The question in this section is which of 10 sheets that contain germanium has a band gap of 0.31 eV, to within 0.05 eV. The band gap was calculated one candidate at a time with PBE+D3(BJ) in VASP. Values of the mean nearest-neighbour distance from earlier calculations are available for all the candidates and are listed in the table.

```
candidate           form  mean nearest-neighbour distance (Å)
CdGe2SnTe2  single layer                                 2.70
GaTlGe2Te2      2 layers                                 2.61
VRhGe2Te6   single layer                                 2.60
GeSnS4      single layer                                 2.46
Zn2GeP2Cl2  single layer                                 2.28
GeSnSb4Te8  single layer                                 2.97
GeSe2       single layer                                 2.57
Cr2SiGeTe6  single layer                                 2.56
CdGeCl6     single layer                                 2.37
Tl2GePbTe2      2 layers                                 2.83
```

Among sheets that contain germanium, previous results show that the band gap is mostly smaller where the mean nearest-neighbour distance is larger, so the choice was guided by the mean nearest-neighbour distance. For the first candidate, CdGe2SnTe2, the band gap is 0.00 eV. The value is below the target, so the next candidate has a smaller mean nearest-neighbour distance. This is GaTlGe2Te2 (2.61 Å), which gives 0.00 eV. The result falls short of the target, so Cr2SiGeTe6 was chosen for its smaller mean nearest-neighbour distance (2.56 Å). It gives 0.29 eV. This is close enough to 0.31 eV to meet the tolerance, so this crystal is the one that was wanted.